Our target is a density of 2.459 g/cm³ for AlBPN (P-6m2), within 0.007 g/cm³, and the setting to vary is the biaxial strain in the (0001) plane. Each run is a PBE+D3(BJ) calculation in Quantum ESPRESSO 7.5. Any answer has to come from a short list, since runs are available at -0.75, 0, +0.75 and +1.5 % and nowhere in between.

At +0.75 %, the starting point, the result is 2.415 g/cm³.
Because stretching a crystal usually lowers its density, a value that is too low points towards -0.75 %. Running that setting yields 2.479 g/cm³.
A straight line through the last two runs reaches the target at about -0.28 %. The nearest available setting is 0 %, which gives 2.446 g/cm³.
Neither -0.75 % nor 0 % will do, although the target of 2.459 g/cm³ sits between their results. These are neighbouring settings, so nothing in between is available. The best that can be offered is 0 %, at 2.446 g/cm³, while a linear estimate places the ideal setting near -0.30 %.

Here, for completeness, are all the calculations in the order they were done.

| strain (%) | density (g/cm³) |
|---|---|
| 0.75 | 2.415 |
| -0.75 | 2.479 |
| 0 | 2.446 |